How to pick, from sheets that contain tin, a crystal with a chosen work function

We want to find, among 9 sheets that contain tin, a crystal with a work function of 5.1 eV, allowing 0.1 eV either way. The work function is calculated for one candidate after another with LDA in VASP.

Here is the mean nearest-neighbour distance for each candidate, as found in earlier calculations.

| candidate | mean nearest-neighbour distance (Å) |
|---|---|
| TiSnSe4 | 2.5635 |
| SnTeSe | 2.7834 |
| ZrSnSe3S | 2.5874 |
| In2SnTe4 | 2.9327 |
| TiSnSeS3 | 2.4568 |
| TiSnS4 | 2.4407 |
| TiSnSe3S | 2.5037 |
| TiSnSe2S2 | 2.4787 |
| MoSnSe2S2 | 2.4695 |

Earlier results for sheets that contain tin show that those with a larger mean nearest-neighbour distance mostly have a smaller work function. We can use this to guide our choice.

1. To begin, we take MoSnSe2S2, which gives 5.5 eV.
2. We are above the target, so we go to ZrSnSe3S, whose mean nearest-neighbour distance of 2.5874 Å is larger. This gives 6.0 eV.
3. This is a reminder that a rule of thumb can fail: ZrSnSe3S took us further from the target. The mean nearest-neighbour distance is not the only factor, so we keep searching. To bring the value down toward the target, we try In2SnTe4, with a larger mean nearest-neighbour distance of 2.9327 Å. The result is 5.1 eV.

This lies within the tolerance, so the search ends with this crystal.